This page records a search for the share of In replaced by Cd that gives In2SbP (R3m) a lattice parameter a of 4.37 Å, within 0.01 Å. All runs were made with r2SCAN in the unnamed plane-wave code. The runs are restricted to 0, 7.14, 12.5 and 25 %.

The search is started at 12.5 %, where 4.35 Å results. The value is too low. Since the direction is not yet known, 25 % is tried next, and 4.29 Å is obtained.

About 8.3 % is obtained as a linear estimate from the last two runs. 7.14 % is the nearest setting available, and 4.37 Å is found there. With this, the target of 4.37 Å is met within the tolerance, and the search is ended.